Calculations with LDA in Quantum ESPRESSO search 13 crystals with the Heusler structure for a lattice parameter a of 5.9902 Å, within 0.0400 Å. One candidate is calculated at a time.

For all candidates, the mean atomic mass is known in advance. The values are as follows.

<table>
<tr><th>candidate</th><th>mean atomic mass (u)</th></tr>
<tr><td>InAuPd2</td><td>131.2</td></tr>
<tr><td>VCo2Si</td><td>49.2</td></tr>
<tr><td>ScInAu2</td><td>138.4</td></tr>
<tr><td>TaInNi2</td><td>103.3</td></tr>
<tr><td>LiIn2Pt</td><td>107.9</td></tr>
<tr><td>LiAl2Pt</td><td>64.0</td></tr>
<tr><td>LiCu2Ge</td><td>51.7</td></tr>
<tr><td>ScAlAu2</td><td>116.5</td></tr>
<tr><td>AlRu2W</td><td>103.2</td></tr>
<tr><td>CdCu2Pb</td><td>111.7</td></tr>
<tr><td>TiTaRu2</td><td>107.7</td></tr>
<tr><td>Sc2ZnCd</td><td>66.9</td></tr>
<tr><td>LiIn2Rh</td><td>84.9</td></tr>
</table>

Earlier results for crystals with the Heusler structure show that those with a higher mean atomic mass mostly have a larger lattice parameter a. This trend guided the choice of candidates.

The search begins with CdCu2Pb, which gives 6.4508 Å.

This is too high. A crystal with a lower mean atomic mass is next. This is Sc2ZnCd, with a mean atomic mass of 66.9 u. It gives 6.7004 Å.

The value for Sc2ZnCd moved away from the target, against expectation. The mean atomic mass is therefore not the whole story. The search goes on. Since the value is too high, the next crystal needs a lower mean atomic mass. VCo2Si has a mean atomic mass of 49.2 u. Its calculated value is 5.5426 Å.

From the last two results, a linear estimate gives a mean atomic mass of about 56.0 u. The next candidate is LiCu2Ge, with 51.7 u. It gives 5.7211 Å.

This lies below the target. A higher mean atomic mass is needed. LiAl2Pt has 64.0 u and gives 5.9850 Å.

This crystal is the one sought. The search needed five runs in total.